## Search over share of Pd replaced by Ni for a chosen mean nearest-neighbour distance of YAlPd (P-62m)

At which share of Pd replaced by Ni does the mean nearest-neighbour distance of YAlPd (P-62m) reach 2.7593 Å, within 0.0090 Å? I answer this with PBE calculations in VASP 6.6.1. Calculations can be run at 0, 33.3, 66.7 and 100 %, but not at values in between or beyond these.

At 66.7 %, the first calculation yields 2.7084 Å. This is too low. To learn which way to move, I run a second point at 100 %, which gives 2.6942 Å.

Since the result moved away from the target, I go the other way, to 33.3 %, and get 2.7426 Å. A straight line through the last two runs reaches the target at about 10 %. The nearest available setting is 0 %, which gives 2.7867 Å. No setting meets the target. Settings 0 % and 33.3 % are neighbours, and 2.7593 Å falls between their results, yet both miss by more than the tolerance. I report 33.3 % as the closest, at 2.7426 Å, and note that linear interpolation puts the target near 21 %.